Screening crystals that contain chlorine for a given density

This brief looks among 15 crystals that contain chlorine for one with a density of 5.04 g/cm³, with a tolerance of 0.20 g/cm³. Runs use PBE in VASP 6.6.1, one candidate at a time. Below, I list the known mean atomic mass of every candidate.

| candidate | mean atomic mass (u) |
|---|---|
| Os3Cl (Cu3Au type) | 151.5 |
| Ca2Cl (R-3m) | 38.5 |
| Pb2Cl3 (R-3c) | 104.2 |
| ScPtCl4 (P4/mmm) | 63.6 |
| WCl2F4 (P-4m2) | 47.2 |
| SiCl (Fd-3m) | 31.8 |
| K4Cl3 (P-6m2) | 37.5 |
| LiCl (I4/mcm) | 21.2 |
| Cs3Cl2 (Pm-3m) | 93.9 |
| Ga2Cl3 (Pn-3m) | 49.2 |
| Na3TlCl4 (Im-3m) | 51.9 |
| KH2Cl3 (P-6m2) | 24.6 |
| Zr7Cl (Im-3m) | 84.3 |
| Tl3ICl2 (P6/mmm) | 135.2 |
| WCl3F (Pm-3m) | 61.8 |

Guide for the choice: in earlier results for crystals that contain chlorine, crystals with a higher mean atomic mass have mostly had a higher density.

The first candidate is K4Cl3, and its density comes out as 1.29 g/cm³. The result is below the target. Next is Zr7Cl, whose mean atomic mass is higher at 84.3 u. It gives 6.24 g/cm³. A straight line through the last two results puts the target at a mean atomic mass of about 73.0 u. Of those left, ScPtCl4 comes nearest (63.6 u), and it gives 4.95 g/cm³. This crystal meets the target, which ends the search after three runs.